Using PBEsol in VASP, we search for the biaxial strain in the (0001) plane at which the volume per atom of WN (P6_3/mmc) equals 9.59 Å³ within 0.03 Å³. In this exercise, calculations are limited to -4.5, -3, -1.5 and 0 %.

We start at 0 % and get 10.02 Å³.

At this point the result is too high, and stretching a crystal usually gives it more volume. The search therefore continues with −3 %, which yields 9.60 Å³.

The result is within the tolerance, and the search is finished after two runs.